Runs with PBEsol in VASP are used to find the biaxial strain in the (001) plane at which the density of Hf3NbO8 (Pm-3m) equals 9.799 g/cm³ within 0.050 g/cm³. Calculations are available only at the following settings: -3, -1.5, 0, +1.5 and +3 %.

A first calculation at 0 % yields 10.024 g/cm³.

The value so far is too high. Since stretching a crystal usually lowers its density, the next run moves to +1.5 %, which gives 9.797 g/cm³. The result is close enough to the target of 9.799 g/cm³, and the search stops here.